Which of these 12 crystals that contain germanium has a density of states near the Fermi level of 0.14 states/eV per atom, within 0.02 states/eV per atom? We calculate the density of states near the Fermi level one candidate at a time, using PBEsol in PySCF. Structures were not relaxed in these runs. They had been relaxed earlier with PBE. The table lists the known mean atomic mass of each candidate.

| candidate | structure | mean atomic mass (u) |
|---|---|---|
| SiGe3Sn2 | P3m1 | 81 |
| PdPtSiGe | Pmn2_1 | 101 |
| GePb | P3m1 | 140 |
| NdGaGe | P-6m2 | 96 |
| SiGe3Pb2 | P3m1 | 110 |
| Ge2Pb5C | Pm | 149 |
| LaPtGe | I4_1md | 136 |
| Ge2SnPb3 | P3m1 | 148 |
| W3Si4Ge2 | Fmm2 | 90 |
| Si2GeC | P-4m2 | 35 |
| PdGe | Pnma | 90 |
| Si5Ge3Sn2 | R3m | 60 |

The choice follows a trend seen in earlier results. For crystals that contain germanium, those with a higher mean atomic mass mostly have a higher density of states near the Fermi level.

We start with Ge2SnPb3. Result: 0.20 states/eV per atom.

Above target. Next candidate: GePb, whose mean atomic mass is lower at 140 u. Result: 0.36 states/eV per atom.

For GePb the result moved away from the target. The mean atomic mass is a rough guide only. We continue. Since the result lies above the target, we turn to a crystal with a lower mean atomic mass. This is LaPtGe, at 136 u, and it gives 0.65 states/eV per atom.

LaPtGe went the wrong way. So the mean atomic mass is not all that counts. We go on. As the result exceeds the target, the search moves to a lower mean atomic mass. The next candidate, SiGe3Pb2 (110 u), yields 0.15 states/eV per atom.

This crystal fits the target 0.14 states/eV per atom. The search ends here, after four runs.